## Search among crystals of space group Pm-3m for a target bulk modulus

Using PBEsol in the unnamed code, we calculate the bulk modulus of 10 crystals of space group Pm-3m one by one until one reaches 37.70 GPa within 9.00 GPa. The volume per atom of each candidate is known from earlier calculations:

```
candidate  volume per atom (Å³)
Y3InN                      21.6
Hf3VN4                     10.9
Al4Sb3As                   21.9
Ti3CrN4                     9.1
Ca3InO                     22.4
Ti4C3N                      9.7
Sr3InO                     27.2
Ba3InO                     31.8
Al4SbAs3                   19.4
Lu4Se3S                    20.7
```

The choice is guided by earlier results for crystals of space group Pm-3m: there, a larger volume per atom mostly means a lower bulk modulus.

1. We start with Al4Sb3As. Its bulk modulus comes out as 72.03 GPa.
2. Above target. The next candidate, Ca3InO, has a larger volume per atom of 22.4 Å³ and gives 53.05 GPa.
3. This is too high, so next is a crystal with a larger volume per atom: Sr3InO, with 27.2 Å³. It gives 42.20 GPa.

This crystal is therefore the one looked for. Search complete after three runs.